For HfTi5Sn4 (P4/m), we want to find the biaxial strain in the (001) plane at which the volume per atom comes to 19.775 Å³, within 0.010 Å³. We answer this with calculations using MACE-MPA-0 in MACE. Before we look for an answer, keep in mind that calculations can only be run at a fixed set of settings, namely -0.75, 0, +0.75 and +1.5 %.

The search starts at -0.75 %, where the result is 19.537 Å³.

Let us use what we know from physics. The current value is too low, and stretching a crystal usually gives it more volume. That points us toward +0.75 %, and the calculation gives 19.689 Å³.

A straight line through the last two runs reaches the target at about +1.60 %. The nearest setting available is +1.5 %, and it gives 19.768 Å³.

This is within the tolerance, so we stop. In total the search needed three runs.